We searched for the biaxial strain in the (110) plane that brought the volume per atom of MgCuBi (half-Heusler) to 21.76 Å³, to within 0.03 Å³, using PBEsol calculations in the unnamed plane-wave code. Only a fixed set of settings was available for the simulations: 0, +0.75, +1.5 and +2.25 %.

The search began at +0.75 %, which gave 21.38 Å³. With the current value too low, the search drew on a basic fact: stretching a crystal usually gives it more volume. Following it, the next run was made at +1.5 % and gave 21.57 Å³. The last two runs, joined by a straight line, pointed to roughly +2.25 %. At +2.25 %, the closest setting on offer, the result was 21.77 Å³. The value was within the tolerance of the target, which ended the search after three runs.

The following table gathers the runs described so far, from first to last.

```
strain (%)  volume per atom (Å³)
0.75                       21.38
1.5                        21.57
2.25                       21.77
```